This section searches 10 crystals that contain tellurium for one with a formation energy of -0.2324 eV/atom within 0.0100 eV/atom. Each candidate's formation energy is calculated in turn with N12, using VASP 6.6.1.

The mean nearest-neighbour distance of each candidate is known from earlier calculations and is listed below.

| candidate | structure | mean nearest-neighbour distance (Å) |
|---|---|---|
| CdCu2SnTe4 | I-42m | 2.634 |
| MgZn5Te6 | Pmm2 | 2.646 |
| TiCdCu2Te4 | I-42m | 2.614 |
| NaIn3P2Te2 | P-4m2 | 2.669 |
| CdCu2PbTe4 | I-42m | 2.648 |
| In3AuP2Te2 | P-4m2 | 2.617 |
| KIn3P2Te2 | P-4m2 | 2.712 |
| BaPdTe | I4_1md | 2.952 |
| In3AgP2Te2 | P-4m2 | 2.630 |
| BeCu3Te4 | P-43m | 2.437 |

The choice is guided by earlier results for crystals that contain tellurium, in which a larger mean nearest-neighbour distance usually accompanies a lower formation energy. Starting with MgZn5Te6 gives a formation energy of -0.4365 eV/atom. This is too low, so a crystal with a smaller mean nearest-neighbour distance comes next: TiCdCu2Te4, whose mean nearest-neighbour distance is 2.614 Å. It gives -0.2344 eV/atom. This crystal is therefore the one being looked for.